The task is to find which of 12 crystals of space group Cmmm has a Drude plasma energy of 6.1 eV, within 0.2 eV. The Drude plasma energy is calculated for one candidate at a time, with PBEsol in VASP.

The table below shows the volume per atom for each candidate. These values come from earlier calculations.

\begin{tabular}{lr}
\hline
candidate & volume per atom (Å³) \\
\hline
TaMo & 16.4 \\
AgAu3 & 16.9 \\
Ta5W & 17.3 \\
Ta5V & 17.0 \\
TaWSi4 & 13.9 \\
TaNbMo4 & 16.0 \\
VWSi4 & 13.0 \\
ZrTi2O & 14.4 \\
Fe2PdPt & 13.3 \\
NbWSi4 & 13.9 \\
MnNi2Pt & 12.3 \\
V5Ru & 12.9 \\
\hline
\end{tabular}

Earlier results cover crystals of space group Cmmm. In them, a higher Drude plasma energy usually accompanies a larger volume per atom. That trend guides which candidate comes next.

First candidate: Ta5W. The calculation gives 7.5 eV. The result is too high. Next comes TaNbMo4, with a smaller volume per atom of 16.0 Å³. Its value is 7.1 eV. Linear estimate: the target lies at a volume per atom of about 12.8 Å³. Among those left, V5Ru is closest, with 12.9 Å³. It gives 6.2 eV. This is the crystal sought. The search is complete.